We have 11 crystals that contain silicon to choose from. We want one with a mean nearest-neighbour distance of 2.31 Å, give or take 0.04 Å. Each candidate is calculated in turn with LDA in VASP.

We do not need to calculate the mean atomic mass. It is known for all candidates:

| candidate | structure | mean atomic mass (u) |
|---|---|---|
| WSiSn | Cm | 110 |
| CaSiN2 | I-42d | 24 |
| La2SiGe | Pmn2_1 | 95 |
| AlNi6Si | P4/mmm | 51 |
| SiPb4IBr3 | P-43m | 136 |
| HfSi2N4 | I-42d | 42 |
| Fe2SiO4 | Fmm2 | 29 |
| SiGePb2O8 | C2/m | 54 |
| Zn4Si3GeSb8 | P-4 | 87 |
| GaSi3 | Fm-3m | 38 |
| FeSi | P2_13 | 42 |

Among crystals that contain silicon, a higher mean atomic mass mostly goes with a larger mean nearest-neighbour distance, according to earlier results. That helps us pick the next candidate.

We start with La2SiGe. The result is 2.82 Å.

We are above the target. So we look for a lower mean atomic mass. SiGePb2O8, at 54 u, gives 1.87 Å.

The result is too low. We move to a higher mean atomic mass and take Zn4Si3GeSb8 (87 u). It gives 2.59 Å.

So far the results point to a window. The wanted crystal should have its mean atomic mass between 54 u and 87 u. That follows from the data and from the rule we searched by. But no untried candidate sits in that window, so the search closes empty. Closest so far: Zn4Si3GeSb8, with 2.59 Å.